A target ionisation energy among films that contain hafnium

Which of 14 films that contain hafnium has an ionisation energy of 7.46 eV, within 0.10 eV? We calculated the ionisation energy for one candidate at a time with PBEsol in Quantum ESPRESSO. Earlier calculations give the band gap of each candidate:

| candidate | crystal structure | film | band gap (eV) |
|---|---|---|---|
| MgHf2O5(010) | Cmcm | 10.3 Å | 3.465 |
| Hf3W2O10(001) | – | 8 Å, W at the surface | 0.178 |
| HfSnS4(010) | Pc | 6.3 Å | 0.809 |
| HfTa2O6(11-20) | P-3m1 | 7.2 Å | 0.275 |
| Hf3Sn3S4O8(010) | – | 7 Å, S at the surface | 1.292 |
| HfNiSi(110) | half-Heusler | 4.0 Å | 0.220 |
| HfCdAs2O8(100) | I-4m2 | 10.3 Å | 2.578 |
| HfTiO4(001) | P2_1 | 5.0 Å | 2.618 |
| ZrHfSe4(100) | I-4m2 | 7.9 Å | 0.388 |
| SrHfO3(001) | Pnma | 5.7 Å | 3.285 |
| Sr2ZrHfO6(100) | I4/m | 8.6 Å | 3.694 |
| Sr2HfSnO6(100) | I4/m | 11.4 Å | 2.750 |
| HfSiC2(11-20) | R3m | 9.8 Å | 0.794 |
| Y2HfSiO7(010) | Cm | 9.2 Å | 3.927 |

Among earlier results for films that contain hafnium, those with a larger band gap mostly have a higher ionisation energy, which guides the choice here.

We began with Hf3Sn3S4O8(010), which gives 6.71 eV.

Below the target, hence a larger band gap: HfCdAs2O8(100), with 2.578 eV, gives 7.46 eV.

This crystal matches the target of 7.46 eV, and the search stops.